### Search over strain along a shortest lattice vector under uniaxial stress for a chosen electron affinity of As2Se3 (single layer)

Using PBEsol in VASP 6.6.1, I search for the strain along a shortest lattice vector under uniaxial stress that gives As2Se3 (single layer) an electron affinity of 4.28 eV, with a tolerance of 0.03 eV. The available settings are -2.4, -1.2, 0, +1.2 and +2.4 %. I cannot run the calculation at any other value.

My first run is at +2.4 % and gives 4.69 eV. Because the first run, at the end of the range, gave a value that was too high, I could only move in one direction. I chose 0 % and obtained 4.44 eV. From the last two runs, a linear estimate gives roughly -1.5 %. I use -1.2 %, as close as the settings allow, and get 4.30 eV. With that, the target is met and no further runs are needed.